### The density of GaP (zinc blende) as a function of the strain along [110] under uniaxial stress

We seek the strain along [110] under uniaxial stress at which GaP (zinc blende) has a density of 4.227 g/cm³. A deviation of 0.005 g/cm³ is accepted. The density is calculated with LDA, using SIESTA. Runs are possible at -2, -1, 0, +1 and +2 %, and at no other setting.

The first setting is 0 %. It gives 4.202 g/cm³. The current value is too low. We recall that stretching a crystal usually lowers its density. This points to -2 % as the next setting, and the calculation gives 4.250 g/cm³.

The last two runs define a straight line. It meets the target at roughly -1.0 %. The closest setting available is -1 %, with a result of 4.226 g/cm³. This is within the tolerance. No further run is needed.